For VC (WC type), the question is which biaxial strain in the (0001) plane yields a volume per atom of 9.00 Å³ within 0.03 Å³. Calculations with r2SCAN, carried out in VASP, provide the answer. Calculations are available only at the following settings: -2, -1, 0, +1 and +2 %.

A first calculation at 0 % gives a value of 9.29 Å³. The current value is too high, and the physics offers a clear guide here: stretching a crystal usually gives it more volume. Following this, the search turns to -1 %, where the value is 9.14 Å³.

A linear estimate from the last two results places the target near -1.9 %. We therefore run at -2 %, the closest available setting, and obtain 9.00 Å³. The value falls within the tolerance, and the search stops here, having used three runs.